This entry searches for the biaxial strain in the (001) plane at which the mean nearest-neighbour distance of TiRu5W4 (P4/mmm) is 2.6943 Å, allowing 0.0005 Å. PET-MAD-S 1.6 calculations in UPET supply the values. For reference, the settings that can be run are 0, +0.8, +1.6 and +2.4 %. Values in between cannot be computed directly.

At 0 % the result is 2.6900 Å. So far the result is too low. It is known that stretching a crystal usually moves its atoms apart. That points to +1.6 % as the next setting, and it gives 2.6982 Å. A straight line through the last two runs reaches the target at about +0.84 %. The nearest available setting is +0.8 %, which gives 2.6942 Å. That is close enough to the target of 2.6943 Å, and the search stops after three runs.

Below is the full list of these runs, in the order in which they were run.

| strain (%) | mean nearest-neighbour distance (Å) |
|---|---|
| 0 | 2.6900 |
| 1.6 | 2.6982 |
| 0.8 | 2.6942 |